We want to know the biaxial strain in the (001) plane at which HfSnO4 (Cmmm) has a density of 8.035 g/cm³, to within 0.010 g/cm³. The runs below were done with PET-OMat-S in UPET 0.3.1. Calculations are available only at the following settings: -2.25, -1.5, -0.75 and 0 %.

Starting at 0 %, we obtain 7.880 g/cm³. We know that stretching a crystal usually lowers its density. With the value too low, the next run uses −1.5 % and gives 8.040 g/cm³.

This meets the target within the tolerance. In total the search took two runs. An interpolation between the runs suggests that exactly 8.035 g/cm³ corresponds to about −1.453 %.